Runs with PET-MAD-S 1.6 in UPET are used to find the thickness of a film with (110) faces at which GaAs (zinc blende) reaches a mean nearest-neighbour distance of 2.402 Å. A deviation of up to 0.002 Å is accepted. Calculations are available only at 4.1, 8.1, 12.2 and 16.3 Å.

At 12.2 Å, the first run gives 2.439 Å. This is above the target. A second point is needed to see the trend. At 8.1 Å the value is 2.435 Å. The change was in the right direction but too small. So the search moves on to 4.1 Å. The value there is 2.403 Å. With 2.403 Å, the run at 4.1 Å is within the tolerance. The search ends here.